This section looks for the shear strain between [11-20] and [1-100] at which the minimum direct gap of HC (P-3m1) comes to 3.76 eV (to within 0.01 eV). The calculations use r2SCAN in Quantum ESPRESSO. The geometries were not relaxed with the method used here but beforehand with PBE+D3(BJ). Runs are possible at 0, +1.5, +3 and +4.5 % and at no other settings.

The search starts at 0 %. The result there is 3.98 eV. With the first setting already at the limit of the range and its result too high, every remaining candidate lies on one side. Next in line is +3 %, with a result of 3.83 eV. From the last two runs, a linear estimate places the target near +4.4 %. The run at +4.5 %, the nearest available, yields 3.76 eV. The result falls within the tolerance, so no further runs are needed. In all, three runs were made.